To find the pressure at which In2PCl (P-6m2) has a change in volume per atom of -36.7 % (within 1.0 %), I ran rev-vdW-DF2 calculations in VASP 6.6.1. Calculations can only be done at 2, 4, 6 and 8 GPa.

The first run is at 6 GPa and gives -24.6 %. That is too high, and one run does not show which way to go, so the second run is at 2 GPa. It gives -10.5 %.

The straight line through the two most recent points crosses the target at about 9.4 GPa. Running at 8 GPa, the nearest option, gives -37.4 %. That meets the target within the tolerance, and the search ends there.